Strain along [001] under uniaxial stress as a handle on the volume per atom of Zr4HfN5 (I4/m)

I looked for the strain along [001] under uniaxial stress that brings the volume per atom of Zr4HfN5 (I4/m) to 11.97 Å³, within 0.01 Å³, using PET-MAD-S 1.6 in UPET. Keep in mind that runs are only possible at -1.5, -1, -0.5 and 0 %, so the answer has to be one of those settings.

At -1.5 %, the first calculation comes out at 11.93 Å³. As the value is too low and stretching a crystal usually gives it more volume, the search shifts to -1 %. That run gave 11.97 Å³. That's within the tolerance, so the search is done.